We want to find the share of Zr replaced by Ti at which the volume per atom of ZrC (rock salt) reaches 10.0 Å³, within 0.1 Å³. We answer this with calculations using PBEsol in VASP 6.6.1. Only the following settings are possible for the runs: 0, 25, 50, 75 and 100 %.

At 25 %, the first run gives 12.1 Å³. The value is too high. With only one run, we do not know which direction helps. We try 50 % next and get 11.4 Å³.

The last step helped, but it was too small. The next run is at 75 %, further on. It gives 10.7 Å³. A linear estimate from the last two runs gives about 100 %. The closest setting we have is 100 %. The run there gives 9.9 Å³. This is within the tolerance of the target, so the search ends.